My aim was a crystal with a volume per atom of 14.6 Å³, within 0.2 Å³, chosen from 9 crystals of space group C2/m that contain oxygen. I calculated each candidate's volume per atom in turn with SevenNet-0 in SevenNet.

For every candidate, the mean atomic mass is already known:

```
candidate,mean atomic mass (u)
Hf2NbGeO8,54.21
ZrO2,41.07
AlInCu2O4,41.61
Li2IrO3,42.35
Lu4PClO4,83.03
TiO2,26.62
HfO2,70.16
MgZn4O5,36.58
AlBiO3,56.79
```

Among crystals of space group C2/m that contain oxygen, earlier results suggest that a higher mean atomic mass mostly goes with a larger volume per atom. That gave me a way to choose.

The first candidate is AlInCu2O4, and its volume per atom comes out as 12.3 Å³.

Since the value is too low, I chose Hf2NbGeO8, with a mean atomic mass of 54.21 u, which is higher. The result is 10.9 Å³.

That step with Hf2NbGeO8 took me further from the target, which shows that the mean atomic mass is not everything. The search goes on. Since the value is too low, I chose Lu4PClO4, with a mean atomic mass of 83.03 u, which is higher. The result is 16.6 Å³.

Fitting a straight line to the last two results suggests a mean atomic mass of about 72.92 u. The nearest remaining candidate, HfO2 with 70.16 u, gives 14.7 Å³.

That value is what I was looking for, so the search ends with this crystal.